The target is a minimum direct gap of 0.789 eV, within 0.020 eV, among 9 crystals that contain selenium. Calculations with optB88-vdW in VASP were done for one candidate at a time. The crystal structures had already been relaxed with r2SCAN+rVV10 before these calculations were done. The table below gives the mean atomic mass of every candidate, which was known beforehand.

```json
[
  {"candidate": "GeSnSeS", "structure": "P2_1/m", "mean atomic mass (u)": 75.6},
  {"candidate": "W2Te3Se", "structure": "P3m1", "mean atomic mass (u)": 138.2},
  {"candidate": "WMo3Te7Se", "structure": "P3m1", "mean atomic mass (u)": 120.3},
  {"candidate": "BiSb3Te2Se4", "structure": "Cm", "mean atomic mass (u)": 114.5},
  {"candidate": "Sc3BiTe2Se4", "structure": "Cm", "mean atomic mass (u)": 91.5},
  {"candidate": "Sn3Sb6Te11Se", "structure": "Cm", "mean atomic mass (u)": 122.3},
  {"candidate": "Sn3Bi6Te11Se", "structure": "Cm", "mean atomic mass (u)": 147.3},
  {"candidate": "Ge2SeS", "structure": "Pm", "mean atomic mass (u)": 64.1},
  {"candidate": "Mo2Te3Se", "structure": "P3m1", "mean atomic mass (u)": 108.9}
]
```

Previous results indicate that, for crystals that contain selenium, those with a higher mean atomic mass tend to have a smaller minimum direct gap. I used this to select the candidates.

The first candidate is Ge2SeS, and its minimum direct gap comes out as 1.015 eV. Since the result is too high, I moved to Sc3BiTe2Se4, whose mean atomic mass is higher at 91.5 u, and this gives 0.891 eV. The last two results give a linear estimate of about 114.0 u for the mean atomic mass. Among those left, BiSb3Te2Se4 comes nearest at 114.5 u, and its result is 0.414 eV. The value is below the target, so the next candidate has a lower mean atomic mass. This is Mo2Te3Se (108.9 u), which gives 0.784 eV. As this falls within the tolerance, this crystal is the one sought, and no further crystals were examined.